**Picking a crystal with a given band gap from crystals of space group Amm2**

This search goes through 9 crystals of space group Amm2 to find one with a band gap of 1.035 eV, within 0.100 eV. The band gap is calculated for one candidate at a time, using WC in Quantum ESPRESSO. We relaxed the structures with PBE first and then ran the calculations on them.

Here are the candidates with their known mean atomic mass:

| candidate | mean atomic mass (u) |
|---|---|
| Hf3MoN2 | 109.91 |
| RbLaZr2O6 | 50.28 |
| CaSn2PbO6 | 58.07 |
| NaYZr2O6 | 39.03 |
| Ba2TiSnO6 | 53.72 |
| Au4SeS | 149.82 |
| Al4BiP3 | 51.23 |
| KLaZr2O6 | 45.64 |
| CsLaZr2O6 | 55.03 |

The choice is guided by a trend seen in earlier results for crystals of space group Amm2: the ones with a higher mean atomic mass mostly have a smaller band gap. Starting with CsLaZr2O6, we get 3.059 eV. That is too high, so we pick a crystal with a higher mean atomic mass next: Hf3MoN2, whose mean atomic mass is 109.91 u. It gives 0.000 eV. The result is below the target, so we move to a lower mean atomic mass and try CaSn2PbO6, at 58.07 u. It gives 0.968 eV. The result falls inside the tolerance, so this crystal is the one we were after.